The lattice parameter c of MnBi (NiAs type) is to be brought to 5.5999 Å, within 0.0080 Å. The required pressure is found by runs with PBEsol, done in VASP 6.6.1. Calculations can be carried out at 0, 1.5, 3, 4.5 and 6 GPa, and at no other settings.

The starting point is 0 GPa. There, 5.6404 Å is found. 1.5 GPa is chosen next. The reason is that the current value is too high and pressure usually shortens the lattice parameters. The run at 1.5 GPa gives 5.5979 Å. The target of 5.5999 Å is therefore reached within the tolerance. The search stops here. If the runs are interpolated, 5.5999 Å is reached at about 1.43 GPa.